Among 11 crystals that contain germanium, a crystal with a density of 2.6 g/cm³ ± 0.1 g/cm³ is sought. Candidates are calculated one after another using Quantum ESPRESSO at the PBEsol level. Known values of the mean atomic mass for all candidates are given in the following table.

| candidate | structure | mean atomic mass (u) |
|---|---|---|
| Ge3SnTe4 | Pmmm | 105.88 |
| TiGe2 | Fddd | 64.38 |
| Ba2GeO4 | I4/mmm | 58.76 |
| CuGe | P2_13 | 68.09 |
| Ge3SnS4 | Cmmm | 58.10 |
| Mg2GeSnO6 | R3 | 33.59 |
| NiGe | CsCl type | 65.66 |
| HfGe2N4 | Pm | 54.25 |
| CoPd3Si3Ge | Pm | 66.88 |
| Mg4SiGe | P4/mmm | 32.99 |
| MgCdGe2O6 | R3 | 37.80 |

Among crystals that contain germanium, a higher mean atomic mass has mostly been found together with a higher density in earlier results, and the search is guided accordingly.

The search begins with TiGe2, giving 6.9 g/cm³. Since the value was above the target, Mg4SiGe was tried next, with a lower mean atomic mass of 32.99 u. The result was 2.6 g/cm³. This is within the tolerance of the target, so this crystal is the one sought, and the search was ended after two runs.